# Finding a crystal with a chosen Fermi velocity among crystals that contain silver

Which of 12 crystals that contain silver has a Fermi velocity of 9.34 ×10⁵ m/s, within 0.30 ×10⁵ m/s? We calculate the Fermi velocity for one candidate at a time, using PBE in SIESTA.

Earlier calculations give the mean nearest-neighbour distance of each candidate. The table below lists these values.

<table>
<tr><th>candidate</th><th>mean nearest-neighbour distance (Å)</th></tr>
<tr><td>TaCo2Ag (P4/mmm)</td><td>2.6282</td></tr>
<tr><td>NbAg (CsCl type)</td><td>2.8664</td></tr>
<tr><td>LiAg2Sn (Heusler)</td><td>2.9035</td></tr>
<tr><td>MgGaAgPt (F-43m)</td><td>2.7908</td></tr>
<tr><td>AlAg (Pmmn)</td><td>2.7406</td></tr>
<tr><td>AlNiAg (R3m)</td><td>2.5337</td></tr>
<tr><td>CoAg3 (P-6m2)</td><td>2.7729</td></tr>
<tr><td>AlAg (I4_1/amd)</td><td>2.8667</td></tr>
<tr><td>NbAg (R-3m)</td><td>2.8550</td></tr>
<tr><td>AgMo (P4/nmm)</td><td>2.7128</td></tr>
<tr><td>Ag2Au (I4/mmm)</td><td>2.8563</td></tr>
<tr><td>Ag2PdSn (Heusler)</td><td>2.8917</td></tr>
</table>

A trend from earlier results guides the choice. Among crystals that contain silver, those whose mean nearest-neighbour distance is larger mostly have a Fermi velocity that is higher.

The first candidate is CoAg3, which gives 4.32 ×10⁵ m/s. We are below the target, so the next crystal should have a larger mean nearest-neighbour distance. LiAg2Sn fits, with 2.9035 Å, and gives 11.55 ×10⁵ m/s. From the last two points, a straight line gives a mean nearest-neighbour distance of about 2.8636 Å for the target. We pick NbAg (CsCl type), whose mean nearest-neighbour distance of 2.8664 Å is nearest, and obtain 3.53 ×10⁵ m/s. The last two results define a straight line. It reaches the target at a mean nearest-neighbour distance of roughly 2.8933 Å, so we take Ag2PdSn, with 2.8917 Å. The result is 9.12 ×10⁵ m/s. This crystal meets the target of 9.34 ×10⁵ m/s. The search took four runs.